Our question is which of 11 crystals that contain silicon has a density of states near the Fermi level equal to 0.77 states/eV per atom, within a tolerance of 0.02 states/eV per atom. We answer it by calculating one candidate at a time, with LDA in CP2K. For each candidate, the volume per atom is known from earlier calculations and is shown below.

```
candidate  structure  volume per atom (Å³)
Si4SnC          Imm2                17.739
V2SiP2S2       P-6m2                15.579
Si2Sn3C3        P3m1                15.872
Si4GeC          Imm2                16.453
Ni2AgSi      Heusler                11.893
Si7C            Amm2                16.858
Si2C            C2/m                12.837
TiMo2Si6        C222                13.167
SiGe            Iba2                18.777
Si2GeC          Pmm2                14.952
MnCoSi      P6_3/mmc                10.623
```

It helps to know a trend seen in earlier results for crystals that contain silicon: a larger volume per atom usually comes with a lower density of states near the Fermi level. We rely on this trend when picking candidates. Our starting candidate is Si4GeC, whose density of states near the Fermi level is found to be 0.03 states/eV per atom. Because this is too low, the next run is for MnCoSi, a crystal with a smaller volume per atom (10.623 Å³). It yields 0.77 states/eV per atom. The result for MnCoSi, 0.77 states/eV per atom, is close enough to the target of 0.77 states/eV per atom. In total, two runs were needed.